The question is which of 9 crystals of space group Cmmm that contain molybdenum has a longitudinal speed of sound of 6.3 km/s, within 0.1 km/s. To answer it, the longitudinal speed of sound is calculated with PBEsol in the unnamed code, one candidate after the other. Each candidate is listed here with its mean atomic mass, which needs no new calculation.

| candidate | mean atomic mass (u) |
|---|---|
| InMoO4 | 45.79 |
| CuRuMo2 | 89.13 |
| WMoSi2Ge2 | 80.20 |
| AlMoO4 | 31.15 |
| TaMoO4 | 56.82 |
| GaMoO4 | 38.28 |
| TiTaMo4 | 102.10 |
| TiMo | 71.91 |
| TaNbMo2 | 116.44 |

Earlier results indicate that, for crystals of space group Cmmm that contain molybdenum, the longitudinal speed of sound is mostly lower where the mean atomic mass is higher. The choice of candidates follows this pattern.

We start with AlMoO4, which gives 9.0 km/s. Since the value is too high, we turn to TiTaMo4, with a higher mean atomic mass of 102.10 u. The result is 5.9 km/s. A linear estimate based on the last two results points to a mean atomic mass of about 92.95 u, and CuRuMo2, the nearest remaining candidate at 89.13 u, yields 6.3 km/s. This crystal meets the target within the tolerance, which ends the search after three runs.